For YAlInN3 (I4mm), we search for the pressure that yields a band gap of 1.440 eV within 0.005 eV, running r2SCAN calculations in VASP. We take the geometries from an earlier relaxation with PBEsol. Runs are available at 0, 2.5, 5, 7.5 and 10 GPa and at no other settings.

Starting at 0 GPa, we find 1.544 eV. With the first run at the edge of the range and its value too high, every remaining candidate lies on one side. The search turns to 2.5 GPa and obtains 1.517 eV.

The linear estimate from the last two runs points to about 9.6 GPa. We run the nearest available setting, 10 GPa, and obtain 1.437 eV. With this result inside the tolerance, the search concludes.

All of these runs appear in the following table, in the order in which they were carried out.

| pressure (GPa) | band gap (eV) |
|---|---|
| 0 | 1.544 |
| 2.5 | 1.517 |
| 10 | 1.437 |